### Searching crystals that contain aluminium for a given formation energy

For 8 crystals that contain aluminium I look for a formation energy of -0.419 eV/atom, allowing 0.060 eV/atom. The formation energy is calculated in MACE with MACE-MPA-0, one candidate after another. The following table collects the mean nearest-neighbour distances of the candidates, taken from earlier calculations.

```
candidate           mean nearest-neighbour distance (Å)
AlPO4 (P3_121)                                    1.574
Al2GaCo2 (P3m1)                                   2.425
Zn3AlInO6 (R3m)                                   1.978
AlGa2N3 (Cm)                                      1.928
Al5CoRu4 (P4/mmm)                                 2.576
Al4Ga4As3PN4 (R3m)                                2.065
ScAlN2 (P-4m2)                                    1.978
MgAl2S4 (spinel)                                  2.431
```

Earlier results for crystals that contain aluminium show that those with a larger mean nearest-neighbour distance mostly have a higher formation energy, and I use this to guide the choice.

Beginning with ScAlN2, I get -1.443 eV/atom. Too low. I therefore pick Al2GaCo2, whose mean nearest-neighbour distance is larger at 2.425 Å, and obtain -0.396 eV/atom. So this is the crystal the search was meant to find.